## Matching the effective hole mass to a target across crystals that contain nitrogen

Task: among 12 crystals that contain nitrogen, find one with an effective hole mass of 0.75 mₑ ± 0.10 mₑ. Each candidate is calculated separately with PBE in CP2K. Structures were relaxed beforehand with PBEsol.

For every candidate, the band gap is already available from previous calculations and is listed below.

\begin{tabular}{lrr}
\hline
candidate & structure & band gap (eV) \\
\hline
Y3Sc2GaN6 & P3m1 & 0.30 \\
NaGeNO & Pca2\_1 & 3.00 \\
Al2Ga3InN6 & P3m1 & 1.09 \\
Y3Al2InN6 & P3m1 & 1.32 \\
Al2InN3 & Cc & 2.10 \\
B3P2N & Imm2 & 0.70 \\
Sc3AlInN5 & I4mm & 0.35 \\
ScBN2 & P3m1 & 1.99 \\
Sc2Al3InN6 & P31m & 2.69 \\
LiPN2 & I-42d & 3.81 \\
ScAl5N6 & P3m1 & 3.07 \\
ZrCdN2 & R-3m & 1.75 \\
\hline
\end{tabular}

Earlier results for crystals that contain nitrogen show that those with a larger band gap mostly have a larger effective hole mass. This guides the choice of candidates. The first candidate is B3P2N, with an effective hole mass of 0.29 mₑ. The result is below the target. We move to a larger band gap and take Y3Al2InN6 (1.32 eV), which gives 0.50 mₑ. From the last two results, a linear estimate puts the target near a band gap of 2.06 eV. The next candidate is therefore Al2InN3, with 2.10 eV. It gives 0.73 mₑ. This crystal matches the target value 0.75 mₑ, so the search stops after three runs.